# A survey of crystals that contain gallium in pursuit of a target effective electron mass

Among 11 crystals that contain gallium, the search is for a crystal with an effective electron mass of 0.54 mₑ, allowing 0.02 mₑ. Each candidate's effective electron mass is computed in turn with PBEsol in VASP 6.6.1. Previous calculations have established the band gap of all the candidates, which are summarised in the table below.

```
candidate    structure  band gap (eV)
LaYGa2O6        P4/mmm           2.99
YSc2Ga2N5         Immm           0.77
GaIn2BN4            Pm           0.70
Ga2HgTe4           I-4           0.72
Zn2GaIn3Te8         C2           0.86
YAlGaN3           I4mm           0.76
MgTiGaIr         F-43m           1.01
GaInGeO4           R3m           0.80
Ga2O3             Ia-3           2.45
ScGa2InS6           R3           1.21
Sc2AlGaInN5       Imm2           1.38
```

The choice of candidates is guided by a trend seen in earlier results for crystals that contain gallium, in which a larger band gap is mostly accompanied by a larger effective electron mass. For ScGa2InS6, the first crystal examined, the result is 0.40 mₑ. With the value below the target, Sc2AlGaInN5 is chosen for its larger band gap of 1.38 eV. Its result is 0.44 mₑ. The last result lies below the target, which points to a crystal with a larger band gap. Ga2O3, at 2.45 eV, produces 0.23 mₑ. Despite its band gap, Ga2O3 leaves the value further from the target than before. The guide is imperfect, and the search goes on from here. Since the value is too low, the next candidate should have a larger band gap. LaYGa2O6, with 2.99 eV, gives 0.53 mₑ. That matches the target of 0.54 mₑ, so this crystal is the one being looked for.